Which of 8 films with (111) faces that contain aluminium has a density of states near the Fermi level of 0.49 states/eV per atom, within 0.05 states/eV per atom? We calculate the density of states near the Fermi level for one candidate at a time, with PBE in GPAW.

The table below shows the mean nearest-neighbour distance for each candidate, taken from earlier calculations.

```json
[
  {"candidate": "TiAl2(111)", "crystal structure": "fluorite", "film": "17.8 Å", "mean nearest-neighbour distance (Å)": 2.66},
  {"candidate": "Zr9AlCd2(111)", "crystal structure": "–", "film": "8 Å, Cd at the surface", "mean nearest-neighbour distance (Å)": 3.02},
  {"candidate": "Zr9AlTl2(111)", "crystal structure": "–", "film": "8 Å, Tl at the surface", "mean nearest-neighbour distance (Å)": 3.01},
  {"candidate": "Mg2Zr9Al(111)", "crystal structure": "–", "film": "8 Å, Mg at the surface", "mean nearest-neighbour distance (Å)": 3.00},
  {"candidate": "AlCu(111)", "crystal structure": "–", "film": "8 Å, Al at the surface", "mean nearest-neighbour distance (Å)": 2.57},
  {"candidate": "Zr3Al(111)", "crystal structure": "–", "film": "8 Å, Al at the surface", "mean nearest-neighbour distance (Å)": 3.02},
  {"candidate": "Al3Ni(111)", "crystal structure": "Cu3Au type", "film": "6.7 Å", "mean nearest-neighbour distance (Å)": 2.64},
  {"candidate": "Al(111)", "crystal structure": "fcc", "film": "9.3 Å", "mean nearest-neighbour distance (Å)": 2.85}
]
```

We draw on earlier results for films with (111) faces that contain aluminium. In these, a larger mean nearest-neighbour distance mostly means a higher density of states near the Fermi level. That steers the choice. Candidate one is Mg2Zr9Al(111). The calculation gives 1.58 states/eV per atom. Above the target. Next comes TiAl2(111), with a smaller mean nearest-neighbour distance of 2.66 Å. It gives 0.86 states/eV per atom. The result lies above the target. The next candidate needs a smaller mean nearest-neighbour distance. We take AlCu(111) (2.57 Å) and get 0.31 states/eV per atom. A straight line through the two latest results points to a mean nearest-neighbour distance near 2.60 Å. The remaining candidate closest to this is Al3Ni(111) (2.64 Å). The calculation yields 0.48 states/eV per atom. This is within the tolerance of the target, and the search stops after four runs.